**Search among crystals of space group P3m1 that contain carbon by longitudinal speed of sound**

Among 14 crystals of space group P3m1 that contain carbon, the aim is a longitudinal speed of sound of 4.911 km/s within 0.200 km/s. Candidates are calculated one after another with PET-OMat-S in UPET 0.3.1.

Earlier calculations give the following values of mean nearest-neighbour distance for the candidates.

```
candidate	mean nearest-neighbour distance (Å)
VGeSnC	2.14
NbVC	2.10
Ta3VC2	2.15
HfWC	2.19
NbSi2C3	1.94
Si4SnC5	1.91
InSiCN	1.91
Ge7C	2.31
Nb4CN3	2.21
MoSiC2	1.93
Ta2W4CN5	2.20
TaWC	2.15
Ta4WCN4	2.21
TiWC	2.12
```

Among crystals of space group P3m1 that contain carbon, a larger mean nearest-neighbour distance has mostly gone with a lower longitudinal speed of sound in earlier results, and the search uses this as a guide.

For Si4SnC5, the first candidate, the result is 9.543 km/s. With the value above the target, Ge7C is tried next for its larger mean nearest-neighbour distance of 2.31 Å. The result is 4.899 km/s. The target of 4.911 km/s is met within the tolerance by this crystal, and no further candidates are needed.